This entry seeks, among 15 crystals of space group P4/mmm, one with a longitudinal speed of sound of 3.64 km/s, within 0.10 km/s. The longitudinal speed of sound is calculated for one candidate at a time with MACE-MPA-0 in MACE. From earlier calculations, the volume per atom of every candidate is already known:

| candidate | volume per atom (Å³) |
|---|---|
| TiRu2Mo | 14.5 |
| RbMg4As2P | 25.5 |
| Nd2TiAlO6 | 11.5 |
| GaCuTeSe | 21.1 |
| TaNbRu2 | 16.2 |
| NbAlCo2 | 13.0 |
| Hf2MnNi | 15.9 |
| Ba3Zr2HfO9 | 15.2 |
| AlCuPt6 | 14.9 |
| Zn2SO | 13.2 |
| TaCo6Mo | 11.9 |
| ZrNbN2 | 11.6 |
| Lu2ScAlO6 | 11.2 |
| Sr3Hf2NbO9 | 14.0 |
| Nb3W | 17.7 |

Earlier results for crystals of space group P4/mmm show that those with a larger volume per atom mostly have a lower longitudinal speed of sound. This guides the choice among the candidates.

1. NbAlCo2 comes first. Its longitudinal speed of sound is 6.48 km/s.
2. With the result too high, GaCuTeSe is chosen for its larger volume per atom of 21.1 Å³. It returns 3.70 km/s.

This crystal matches the target of 3.64 km/s and is the one that was looked for. The search ends after two runs.